### Searching films that contain titanium for a target density of states near the Fermi level

Can one of 11 films that contain titanium reach a density of states near the Fermi level of 1.6 states/eV per atom? A match within 0.1 states/eV per atom counts. We test candidates one after another with r2SCAN, run in VASP.

The mean nearest-neighbour distance of every candidate is already known from earlier calculations. Here they are.

| candidate | crystal structure | film | mean nearest-neighbour distance (Å) |
|---|---|---|---|
| ZrTiSi3Ge(100) | C2 | 4.3 Å | 2.484 |
| TiNiGe2(100) | Pmn2_1 | 3.9 Å | 2.439 |
| HfTi3(0001) | P6_3/mmc | 4.7 Å | 2.684 |
| ZrTiNbN3(110) | I4mm | 8.8 Å | 2.122 |
| Ti2SiGe(100) | Pmn2_1 | 3.7 Å | 2.524 |
| TiFe(110) | CsCl type | 16.5 Å | 2.496 |
| TiMo(010) | Cmmm | 9.3 Å | 2.667 |
| Ti5VN6(100) | C2/m | 12.6 Å | 2.053 |
| HfTiCN(110) | P4/mmm | 4.4 Å | 2.128 |
| TiPdSi2(010) | P2_1/m | 7.0 Å | 2.420 |
| TiAl2(001) | I4_1/amd | 6.0 Å | 2.733 |

Earlier results give a useful hint, at least for films that contain titanium. The mean nearest-neighbour distances and densities of states near the Fermi level mostly move together. So a candidate with a larger mean nearest-neighbour distance likely has a higher density of states near the Fermi level. For ZrTiSi3Ge(100), the first candidate, the density of states near the Fermi level is 0.4 states/eV per atom. To bring the value up, we need a larger mean nearest-neighbour distance. HfTi3(0001) has 2.684 Å and gives 1.6 states/eV per atom. So the search has found its crystal. It took two runs.